### Search over biaxial strain in the (001) plane for a prescribed phonon-limited resistivity at 300 K of Ir (fcc)

Objective: find the biaxial strain in the (001) plane at which the phonon-limited resistivity at 300 K of Ir (fcc) reaches 4.14 μΩ cm within 0.06 μΩ cm. Each run is an r2SCAN calculation in the unnamed code. Runs are available only at the following settings: -3, -1.5, 0, +1.5 and +3 %.

The first run is made at 0 % and gives 4.70 μΩ cm. Since the value exceeds the target and a single point gives no slope, a run at -1.5 % follows. Result: 4.32 μΩ cm.

Direction correct, step insufficient. Next run at -3 %: 4.17 μΩ cm. The result agrees with the target of 4.14 μΩ cm within the tolerance. The search is complete after three runs.